## Biaxial strain in the (0001) plane needed for a given mean nearest-neighbour distance in KNbO3 (R3m)

Question: at which biaxial strain in the (0001) plane does the mean nearest-neighbour distance of KNbO3 (R3m) reach 2.0714 Å, within 0.0004 Å? Calculations with PBEsol in CP2K answer it. The accessible settings are limited to -2, -1, 0, +1 and +2 %.

At 0 % the first run gives 2.0762 Å. Since the value is too high and the direction is not yet known, the next run is at -1 %. It gives 2.0768 Å. That step went the wrong way. At +2 %, on the other side, the result is 2.0716 Å. This matches the target of 2.0714 Å within the tolerance, so the search ends after three runs.